### Which share of Cd replaced by Zn gives HgCdTe2 (P3m1) the lattice parameter b we want

At what share of Cd replaced by Zn does the lattice parameter b of HgCdTe2 (P3m1) come to 4.51 Å, to within 0.01 Å? I looked for it with PBEsol, run in VASP 6.6.1. At the moment the only settings I can compute are 0, 25, 50, 75 and 100 %.

I started at 100 %. That gives 4.44 Å.

My first run sat at the very end of the available settings. Its value came out too low. So the search can only move in one direction. I ran 75 % next. The result is 4.48 Å.

Drawing a straight line through the last two points puts the target near 56 %. The nearest setting I can use is 50 %. It gives 4.51 Å.

That is close enough to the target of 4.51 Å, and I stopped there.